# A target density of states near the Fermi level among crystals of space group P4/mmm

The search covers 9 crystals of space group P4/mmm and seeks a density of states near the Fermi level of 0.22 states/eV per atom, within 0.02 states/eV per atom. Each step is one r2SCAN+rVV10 calculation in VASP. The geometries come from a prior relaxation with PBE.

For all candidates, the mean atomic mass is already available:

| candidate | mean atomic mass (u) |
|---|---|
| FeNi | 57.3 |
| FePt | 125.5 |
| Hf3NbN4 | 85.6 |
| La2TiRuO6 | 52.3 |
| Sr2ZnOsO6 | 52.7 |
| FePd | 81.1 |
| Cr6IrRuN2 | 63.3 |
| Ba2TiNbO6 | 51.1 |
| CoPt | 127.0 |

Earlier results for crystals of space group P4/mmm show that those with a higher mean atomic mass mostly have a higher density of states near the Fermi level. This guides the choice. First candidate: Sr2ZnOsO6, with 0.53 states/eV per atom. The value exceeds the target, so the choice moves to a lower mean atomic mass. Ba2TiNbO6 (51.1 u) gives 0.22 states/eV per atom. The search is over: this is the crystal sought. Total: two runs.